Which of 10 crystals of four elements has a mean nearest-neighbour distance of 1.9550 Å, within 0.0400 Å? The candidates were calculated one at a time with r2SCAN in the unnamed code to answer this.

The candidates are listed below together with their mean atomic mass, known in advance.

```json
[
  {"candidate": "Ga3InBAs5", "structure": "R3m", "mean atomic mass (u)": 70.9},
  {"candidate": "RbKBaSr5", "structure": "Amm2", "mean atomic mass (u)": 87.5},
  {"candidate": "Al2Ga3InN6", "structure": "Cm", "mean atomic mass (u)": 38.5},
  {"candidate": "Sr2MgReO6", "structure": "Fm-3m", "mean atomic mass (u)": 48.2},
  {"candidate": "Ti2SnPb3O9", "structure": "Pmm2", "mean atomic mass (u)": 65.3},
  {"candidate": "Y2AgAuSb4", "structure": "P-4m2", "mean atomic mass (u)": 121.2},
  {"candidate": "YScAl2N4", "structure": "P4/mmm", "mean atomic mass (u)": 30.5},
  {"candidate": "Re3MoTe4S4", "structure": "R3m", "mean atomic mass (u)": 107.8},
  {"candidate": "Pb6Te3SeS2", "structure": "P31m", "mean atomic mass (u)": 147.4},
  {"candidate": "MgZn3C4N8", "structure": "R-3m", "mean atomic mass (u)": 23.8}
]
```

Among crystals of four elements, a higher mean atomic mass has mostly gone along with a larger mean nearest-neighbour distance in earlier results, which served as a guide in this search.

The search begins with Re3MoTe4S4, which gives a mean nearest-neighbour distance of 2.4948 Å.

The value is too high, which points to a crystal with a lower mean atomic mass, and RbKBaSr5, whose mean atomic mass is 87.5 u, yields 4.3616 Å.

With RbKBaSr5, the value moves away from the target rather than toward it, so the mean atomic mass cannot be the whole story. The search therefore continues. Since the result lies above the target, the next candidate has a lower mean atomic mass. It is MgZn3C4N8, at 23.8 u, and it gives 1.4634 Å.

From a straight line through the last two results, the target should lie at a mean atomic mass of about 34.6 u. Among the remaining crystals, Al2Ga3InN6, at 38.5 u, is closest and gives 1.9321 Å.

This is the crystal that was sought, and the search ends here.